## Zn3BeS4 (P3m1): solving for the biaxial strain in the (11-20) plane at a given strain normal to the plane

Question: at which biaxial strain in the (11-20) plane does the strain normal to the plane of Zn3BeS4 (P3m1) reach -1.43 %, within 0.20 %? We answer it with calculations using PBEsol in VASP. The available settings are -2, -1, +1 and +2 %. There are no runs at any other setting.

We start at +1 %. That gives -0.76 %. The value so far is too high. Since a crystal that is stretched in a plane usually gets thinner across it, the next setting to try is +2 %, on the side that this points to. It gives -1.47 %. That is within the tolerance, so the search stops here.